### Choice of biaxial strain in the (0001) plane to reach a specified minimum direct gap for HfS2 (CdI2 type)

The aim is to find the biaxial strain in the (0001) plane at which the minimum direct gap of HfS2 (CdI2 type) reaches 1.351 eV, to within 0.010 eV. This is answered with LDA (VWN) calculations in FLEUR. Note on method: the structures were relaxed with PBE+D3(BJ) ahead of, and independently of, the calculations reported here. Runs may be carried out at -3, -2, -1 and 0 %, and at no other settings.

The first run, at 0 %, gives 1.618 eV. The first run was made at one end of the range of settings, and its value came out too high. Only settings on one side of it therefore remain, so -2 % was run next, giving 1.492 eV.

Still short of the target, though heading the right way, so the next run goes on to -3 %. The result is 1.346 eV. This falls within tolerance, so the search is complete after three runs. An interpolation between runs places the exact value of 1.351 eV at around -2.97 %.